The question is: what biaxial strain in the (0001) plane brings the density of Y (hcp) to 4.33 g/cm³, to within 0.01 g/cm³? The calculations use r2SCAN in VASP. Runs can be done at -2, -1, 0, +1 and +2 %, and at no other setting.

Starting at 0 %, the calculation gives 4.40 g/cm³. The next run uses +1 % and gives 4.34 g/cm³. This choice follows from two facts: the value so far is too high, and stretching a crystal usually lowers its density. This lies within the tolerance around the target, and the search is complete after two runs.